Finding the strain along [0001] under uniaxial stress that gives YAl3O6 (R3) the maximum zone-centre phonon frequency without LO shift we want

So, for YAl3O6 (R3): which strain along [0001] under uniaxial stress brings its maximum zone-centre phonon frequency without LO shift to 761.7 cm⁻¹, to within 0.5 cm⁻¹? We'll work it out with r2SCAN, using the unnamed code. Keep in mind that the choices are 0, +0.75, +1.5 and +2.25 %. We can't do a run at any other setting.

First try: 0 %, which gives 765.0 cm⁻¹. Here the first run already used the outermost setting and landed too high. With only one side left to try, we take +1.5 %, and the result is 758.0 cm⁻¹.

A straight line through the last two runs hits the target at about +0.71 %. The nearest setting we can use is +0.75 %, which gives 761.4 cm⁻¹. This result meets the target within the tolerance, and with three runs made, we're finished.